This search aims to find which of 13 crystals that contain selenium reaches a longitudinal speed of sound of 2.499 km/s, to within 0.100 km/s. The calculations use MACE-MPA-0 in MACE, one crystal after another.

For every candidate, the volume per atom is known from previous calculations, as the following table shows.

<table>
<tr><th>candidate</th><th>volume per atom (Å³)</th></tr>
<tr><td>Zn2TeSe (P3m1)</td><td>26.7</td></tr>
<tr><td>NbSe (NiAs type)</td><td>17.6</td></tr>
<tr><td>In4CdAs4Se (R3m)</td><td>29.9</td></tr>
<tr><td>Mg5ZnSe6 (Cmmm)</td><td>20.6</td></tr>
<tr><td>AlGaAg2Se4 (I-4)</td><td>25.6</td></tr>
<tr><td>MgZnCd2TeSe3 (P1)</td><td>29.2</td></tr>
<tr><td>AgSnTeSe (R3m)</td><td>26.1</td></tr>
<tr><td>Zr4SeC2S (P-6m2)</td><td>16.1</td></tr>
<tr><td>MgZn2Se3 (P3m1)</td><td>24.9</td></tr>
<tr><td>Zn8TeSe3S4 (P3m1)</td><td>22.6</td></tr>
<tr><td>MgCd2SeS2 (P3m1)</td><td>26.5</td></tr>
<tr><td>SiSnSe4 (I-4)</td><td>30.3</td></tr>
<tr><td>MgZnSe2 (Cm)</td><td>25.5</td></tr>
</table>

Past results for crystals that contain selenium suggest that a larger volume per atom mostly comes with a lower longitudinal speed of sound. The search leans on that tendency when picking candidates. The calculation begins with MgCd2SeS2 and returns 4.096 km/s. That is too high, so the next candidate should have a larger volume per atom: SiSnSe4, with 30.3 Å³. It gives 2.561 km/s. This result is close enough to the target of 2.499 km/s, which makes this crystal the one sought.